### A search of crystals that contain cadmium for a specified formation energy

Which of 13 crystals that contain cadmium has a formation energy of -0.2502 eV/atom, within 0.0600 eV/atom? We calculated the formation energy with PBE in the unnamed code, one candidate at a time.

Earlier calculations provide the mean nearest-neighbour distance for all candidates, as summarised below.

| candidate | structure | mean nearest-neighbour distance (Å) |
|---|---|---|
| Zn3Cd2Te2S3 | R3m | 2.52 |
| MnCdTe2 | I-42d | 2.77 |
| MgZn4CdO6 | P3m1 | 2.01 |
| Cs2CdMoF6 | Fm-3m | 2.40 |
| MgZnCd2S4 | Amm2 | 2.44 |
| Zn2Cd2TeSe3 | Pmm2 | 2.57 |
| CaCdPF | P4/nmm | 2.55 |
| Zn3CdTe2Se2 | Fmm2 | 2.57 |
| YCd4SbS4 | P4/mmm | 2.74 |
| GaCd4Ni5 | P4/m | 2.58 |
| GaInCdO4 | Imma | 2.08 |
| MgZnCd2S4 | Pmmm | 2.66 |
| MgCd4Te4S | Cm | 2.73 |

Earlier results for crystals that contain cadmium show that those with a larger mean nearest-neighbour distance mostly have a higher formation energy. This trend was used to guide the choice among the candidates.

We began with YCd4SbS4, for which the formation energy is -0.6406 eV/atom.

With the value below the target, the search moved to MnCdTe2, a crystal with a larger mean nearest-neighbour distance (2.77 Å), which gives -0.2750 eV/atom.

This agrees with the target of -0.2502 eV/atom within the tolerance, so this crystal is the one sought, identified after two runs.